**Which biaxial strain in the (0001) plane gives ZrTa8AlC6 (P-6m2) the wanted density**

Question: which biaxial strain in the (0001) plane brings the density of ZrTa8AlC6 (P-6m2) to 13.34 g/cm³, within 0.03 g/cm³? Method: PBEsol in VASP. The settings that can be computed are -1.6, -0.8, 0, +0.8 and +1.6 %.

At 0 %, the first result is 13.04 g/cm³.

A value that is too low calls for a change of setting. It is known that stretching a crystal usually lowers its density. This points to -1.6 %. With -1.6 %, the value is 13.33 g/cm³. The result meets the target within the tolerance. No further runs are needed.